For MgO (rock salt) I looked for the thickness of a film with (110) faces that gives an ionisation energy of 4.629 eV, accepting a deviation of up to 0.002 eV. The calculations were done with PBE in GPAW. The crystal structures were relaxed beforehand with PBEsol. Runs are available only at 4.5, 7.4, 10.4 and 13.4 Å.

My first setting was 4.5 Å, which gives 4.426 eV. I began at one end of the available settings. The value was too low, so the only settings left to try were on one side, and I continued with 7.4 Å. It gave 4.596 eV. That step went the right way but not far enough, so I moved on to 10.4 Å. It gives 4.624 eV. Since the change went the right way but fell short, the next setting is 13.4 Å, further along. Result: 4.628 eV. That meets the target within tolerance. I ended the search after four runs.